The task is to find which of 15 arsenic-doped crystals has a substitution energy of 3.04 eV, within 0.40 eV. The substitution energy is calculated with r2SCAN in the unnamed code, one candidate at a time.

Earlier calculations give the distance to the site's neighbours of every candidate. These values are collected in the following table.

```
candidate,crystal structure,defect,mean distance to neighbours (Å)
NiSi,Pnma,"As-doped, cell of 32 atoms",2.4600
ZnAg2GeTe4,I-4,"As-doped, cell of 32 atoms",2.4825
Ga2Ag2Te3S,C2,"As-doped, cell of 32 atoms",2.5157
Li2O,antifluorite,"As-doped, cell of 48 atoms",2.3147
In2Si2O7,Fd-3m,"As-doped, cell of 44 atoms",2.3561
Ba5Ga5Sn,P-6m2,"As-doped, cell of 44 atoms",3.3978
CoNi2Si6,Immm,"As-doped, cell of 36 atoms",2.3476
NbAl3,I4/mmm,"As-doped, cell of 36 atoms",2.8293
In2S3,R-3c,"As-doped, cell of 30 atoms",2.7283
MoSiC,I4mm,"As-doped, cell of 27 atoms",2.6275
ReMoTe2S2,Imm2,"As-doped, cell of 24 atoms",2.4796
ZnAlNO,Pca2_1,"As-doped, cell of 32 atoms",2.2906
In2O3,R-3c,"As-doped, cell of 30 atoms",2.1769
CdHgTeSe,R3m,"As-doped, cell of 28 atoms",2.5823
Ag2HgSnSe2S2,C2,"As-doped, cell of 32 atoms",2.5514
```

Among arsenic-doped crystals, a larger distance to the site's neighbours has mostly gone together with a lower substitution energy in earlier results, and the search makes use of this.

The search starts with As-doped NbAl3. Its substitution energy is 1.38 eV. The result lies below the target. We therefore turn to a crystal with a smaller distance to the site's neighbours, namely As-doped MoSiC (2.6275 Å), and obtain -1.93 eV. Contrary to the rule of thumb, As-doped MoSiC lies further from the target. Evidently the distance to the site's neighbours is not the whole story, and we continue. To bring the value up, we move to a smaller distance to the site's neighbours and take As-doped In2O3, at 2.1769 Å. The calculation gives 3.05 eV. The result meets the target of 3.04 eV within the tolerance, and this crystal is the one sought.